# The share of Sr replaced by Ba at which Sr (fcc) reaches the wanted density

You wanted to know what share of Sr replaced by Ba brings the density of Sr (fcc) to 2.5 g/cm³, give or take 0.1 g/cm³. I ran r2SCAN calculations in GPAW to find out. Bear in mind that the only settings available for runs are 0, 37.5, 50, 87.5 and 100 %.

At 87.5 %, the starting point, the result was 3.3 g/cm³. Too high, then, though from one point there's no telling which way to go. I therefore did a second run at 100 %, which came out at 3.4 g/cm³. Since the last step took the value further from the target, I switched to 50 %, on the other side, which gave 3.0 g/cm³. Since the value moved towards the target without reaching it, I carried on in the same direction to 37.5 %, which gave 2.9 g/cm³. The change was in the right direction, only too small. The next run, further on at 0 %, gave 2.6 g/cm³. That falls within the tolerance, so no further runs were needed.